To find a crystal among 14 crystals that contain selenium whose bulk modulus equals 100.97 GPa within 2.00 GPa, we calculated the bulk modulus candidate by candidate using PBEsol in VASP. The table below lists the volume per atom of each candidate, as known from earlier calculations.

| candidate | structure | volume per atom (Å³) |
|---|---|---|
| Zn4Te3Se | P-43m | 26.521 |
| Cd4Se3S | Cm | 27.354 |
| Zn3HgSe2S2 | P3m1 | 22.314 |
| Hg3Se2S | I-4m2 | 27.818 |
| Li4PbSe2I2 | P4/mmm | 26.960 |
| ZnBe3SeS3 | R3m | 16.121 |
| Mg3CdSeS3 | P3m1 | 23.943 |
| LiMg2AlSe4 | I-42m | 24.601 |
| Zn3Te2Se | Imm2 | 26.000 |
| CuBSe2 | I-42d | 16.606 |
| La4SeSO4 | C2/m | 19.663 |
| ZnHgSe2 | P6_3mc | 25.586 |
| CdPb3Se4 | R-3m | 26.792 |
| Cd3HgTeSe3 | P3m1 | 29.843 |

Among crystals that contain selenium, earlier results indicate that a larger volume per atom is mostly accompanied by a lower bulk modulus. This relation was used to select the next candidate.

1. The search started with Zn3Te2Se, whose bulk modulus comes out as 54.85 GPa.
2. As the value lies below the target, the search continued with CuBSe2, which has a smaller volume per atom of 16.606 Å³ and gives 100.95 GPa.

The crystal thus meets the target of 100.97 GPa within the tolerance and is the one the search was aimed at.